**Search over thickness of a film with (11-20) faces for a target surface energy in HfSiC2 (R3m)**

The task was to find the thickness of a film with (11-20) faces at which the surface energy of HfSiC2 (R3m) reached 1.609 J/m², within 0.020 J/m². This was determined with PET-MAD-S 1.6 calculations in UPET. The available runs covered 4.9, 6.6, 8.2 and 9.8 Å, and nothing in between or beyond.

The first run, at 4.9 Å, gave 1.870 J/m².

Since the first run was already at the limit of the range and gave too high a value, the remaining settings all lay in one direction. 6.6 Å was selected next. Result: 1.687 J/m².

The last step went the right way but not far enough, so the next run was at 8.2 Å. It gave 1.621 J/m².

The target of 1.609 J/m² was met at 8.2 Å, with 1.621 J/m², after three runs.